**Dependence of the c-axis phonon-limited resistivity at 300 K of MoP (WC type) on pressure**

This section locates, by r2SCAN calculations in the unnamed code, the pressure for which the c-axis phonon-limited resistivity at 300 K of MoP (WC type) equals 8.12 μΩ cm within 0.09 μΩ cm. Calculations are available only at 0, 4, 8 and 16 GPa.

Starting at 0 GPa, we obtain 9.10 μΩ cm. Because the first run, at the end of the range, produced a value above the target, the search continued on the only side left. The run at 4 GPa gave 8.56 μΩ cm. A straight line through the last two runs reaches the target at about 7.3 GPa. The nearest available setting, 8 GPa, gives 8.09 μΩ cm. The target of 8.12 μΩ cm is thus met within the tolerance, and the search stops here.